This part of the data set records a search for the strain along [0001] under uniaxial stress that brings the volume per atom of Cd2TeSe (R-3m) to 24.80 Å³, to within 0.01 Å³, using calculations with PBEsol in Quantum ESPRESSO 7.5. The settings available for runs are -1.2, 0, +1.2 and +2.4 %, and each run uses exactly one of them.

The first run, at 0 %, gives 24.70 Å³.

The result up to here was too low. Given that stretching a crystal usually gives it more volume, the appropriate next setting was +1.2 %, and it gave 24.80 Å³. This is within the tolerance of the target, so the search ended here after two runs.